This section determines the biaxial strain in the (100) plane that brings the maximum zone-centre phonon frequency without LO shift of ZnCdSi2As4 (I-4) to 398.7 cm⁻¹, to within 0.8 cm⁻¹, using r2SCAN as implemented in the unnamed plane-wave code. Calculations are available only at the settings -1, 0, +1 and +2 %.

The initial run is made at 0 % and gives 393.6 cm⁻¹.

The value is below the target, and one result alone does not indicate the direction to go. A second run at −1 % gives 399.0 cm⁻¹.

That result is within the tolerance, and the search is complete after two runs.

Between the runs, an interpolated estimate gives about −0.94 % as the setting for exactly 398.7 cm⁻¹.